The task is to find which of 11 crystals of space group Fd-3m has a mean nearest-neighbour distance of 2.667 Å, within 0.040 Å. For this, the mean nearest-neighbour distance of one candidate after another is calculated with PBEsol, using the unnamed code. For all candidates, the mean atomic mass is known in advance. It is given in the table below.

| candidate | mean atomic mass (u) |
|---|---|
| NaIn | 68.91 |
| Mn3O4 | 32.69 |
| Al3Te4 | 84.48 |
| GeSnTe2 | 111.63 |
| Lu2Mn2O7 | 51.98 |
| Sn2Bi2O7 | 69.76 |
| Hf2Sb2O7 | 64.77 |
| VW | 117.39 |
| La2Ti2O7 | 44.14 |
| Ni3O4 | 34.30 |
| Rh3O4 | 53.25 |

The choice of candidates can be guided by earlier results for crystals of space group Fd-3m. In those, the mean nearest-neighbour distance was mostly larger when the mean atomic mass was higher.

The first candidate is La2Ti2O7, for which a mean nearest-neighbour distance of 2.054 Å is obtained. The result lies below the target. For this reason Al3Te4 is taken next, as its mean atomic mass is higher (84.48 u). A value of 2.693 Å is obtained. This crystal is therefore the one that was looked for, and the search is complete.